The aim is to find the pressure that brings the band gap of CO2 (Cmce) to 11.31 eV within 0.02 eV. We calculate this with RS-DDH in VASP. Before these calculations, the crystal structures are relaxed with HSE06+D3. We compute this quantity only at 0, 2, 4 and 6 GPa.

Starting at 0 GPa, we obtain a value of 11.61 eV.

The search starts at one end of the range, where the value turns out too high. The remaining settings all lie on one side, and the run with 4 GPa returns 11.30 eV.

This result lies within the tolerance, and the search ends.

By interpolation between the runs, the exact target of 11.31 eV corresponds to about 3.87 GPa.